## WMoSe4 (single layer): finding the share of Se replaced by S that gives a chosen mean nearest-neighbour distance

We seek the share of Se replaced by S at which the mean nearest-neighbour distance of WMoSe4 (single layer) comes to 2.415 Å, within 0.004 Å. Each run is a calculation with PBEsol in Quantum ESPRESSO. Runs are possible at 0, 37.5, 62.5, 75 and 100 % and at no other setting.

Starting at 37.5 %, we obtain 2.443 Å. This is too high. One run does not show which way to go, so a second run follows at 62.5 %. It gives 2.422 Å.

A straight line through the last two runs reaches the target at about 71 %. The nearest available setting is 75 %, and it gives 2.413 Å. This lies within the tolerance. The search ends here.